The question is which of 11 crystals that contain hafnium has a density of states near the Fermi level of 1.22 states/eV per atom, within 0.03 states/eV per atom. The density of states near the Fermi level is calculated with rSCAN in GPAW 26.7.0, one candidate at a time. The input structures had been relaxed with PBEsol.

Below is the mean atomic mass of each candidate, known before the search.

```
candidate   structure  mean atomic mass (u)
HfSi             Cmmm                103.29
HfGaCo          P-62m                102.38
CaHfAu2Sn4     P4/mmm                135.92
HfZnCu2       Heusler                 92.74
ZrHfN2          P-6m2                 74.43
Hf3Ta2           P3m1                179.47
HfTaC2         P4/mmm                 95.87
HfN         rock salt                 96.25
HfAlTlAs2       P-4m2                111.94
HfAlPd2       Heusler                104.58
BaLu2Hf         P-6m2                166.44
```

The choice of candidate relies on earlier results for crystals that contain hafnium. In those results, the density of states near the Fermi level is mostly higher where the mean atomic mass is higher.

First, HfAlPd2 is calculated. It gives 0.55 states/eV per atom.

The last result is too low. A higher mean atomic mass should help, so Hf3Ta2 (179.47 u) is calculated. It gives 1.20 states/eV per atom.

This matches the target of 1.22 states/eV per atom within the tolerance. The search ends with this crystal.